The aim here is to find the biaxial strain in the (100) plane at which W3Mo2N5 (Amm2) has a volume per atom of 10.22 Å³, to within 0.02 Å³. The runs were done with PBEsol in Quantum ESPRESSO 7.5. Calculations are available only at the following settings: -0.8, 0, +0.8 and +1.6 %.

At 0 %, the starting point, the result is 10.01 Å³. The value so far is too low. Since stretching a crystal usually gives it more volume, the next setting to try is +1.6 %, which gives 10.22 Å³. That is close enough to the target of 10.22 Å³, and the search ends.